This section describes a search for the strain along [001] under uniaxial stress that brings the mean nearest-neighbour distance of RhSi (P2_1/c) to 2.426 Å, within a tolerance of 0.001 Å. All runs used PBE in GPAW 26.7.0. Only the settings -3.6, -2.4, -1.2 and 0 % are accessible in these calculations.

We started at -2.4 %, which gives 2.414 Å. At this point the value is too low. It is known that stretching a crystal usually moves its atoms apart. Following this, we chose 0 %, which gives 2.426 Å. The run at 0 % gives 2.426 Å, which is close enough to 2.426 Å. This took two runs in all.